We look for the biaxial strain in the (001) plane at which TiO2 (I4_1/amd) has a mean nearest-neighbour distance of 1.9785 Å, within 0.0020 Å, using PBE calculations in GPAW. Calculations are available only at the following settings: -1, 0, +1 and +2 %.

We start at 0 % and obtain 1.9491 Å.

The value so far is too low. Since stretching a crystal usually moves its atoms apart, the next run moves to +1 %, which gives 1.9630 Å.

A straight line through the last two runs reaches the target at about +2.1 %. The nearest available setting is +2 %, which gives 1.9778 Å.

The search is complete, since the result now meets the target of 1.9785 Å within the tolerance. It used three runs.